Finding the pressure that gives Zr2TiO6 (Immm) the wanted lattice parameter a

At what pressure does the lattice parameter a of Zr2TiO6 (Immm) come to 3.5624 Å, within 0.0010 Å? This is settled by calculations with the unnamed plane-wave code using PBE. It should be kept in mind that the available settings are limited to 0, 1.5, 3 and 6 GPa.

The search begins at 0 GPa, where the result is 3.5769 Å. The result so far was too high, and since pressure usually shortens the lattice parameters, the next run used 1.5 GPa, which gave 3.5692 Å. On a linear estimate the target lies at about 2.8 GPa, and at 3 GPa, the nearest setting available, one obtains 3.5618 Å. The run at 3 GPa, giving 3.5618 Å, satisfies the target, and the search ends after three runs.